Question: which of 14 crystals of space group P3m1 that contain ruthenium has an elastic constant C44 of 66 GPa, within 3 GPa? Elastic constant C44 was calculated one candidate at a time with PBEsol in the unnamed code.

For reference, here is the mean nearest-neighbour distance of every candidate, taken from earlier calculations:

```
candidate,mean nearest-neighbour distance (Å)
RuMoSiC,2.2243
NiCuRu,2.5020
NiCuRu2,2.5163
Ti3Al2RuN2,2.2289
Al3NiIrRu,2.5213
HfRuN,2.1276
CuPtIrRu,2.6184
AgRhRu2,2.6284
ZrHfRuN3,2.1853
AlNiRu,2.5029
Ti2AlRu,2.6223
Al3CoNiRu,2.4737
Cu2AgRu,2.5688
Al3NiCuRu,2.5083
```

Previous results for crystals of space group P3m1 that contain ruthenium say that a larger mean nearest-neighbour distance mostly means a lower elastic constant C44, at least within this group. The search relies on that.

1. The calculated elastic constant C44 of NiCuRu, the first candidate, is 89 GPa.
2. Above target, so the next candidate has a larger mean nearest-neighbour distance: CuPtIrRu at 2.6184 Å. It gives 68 GPa.

This crystal meets the target within the tolerance. Total: two runs.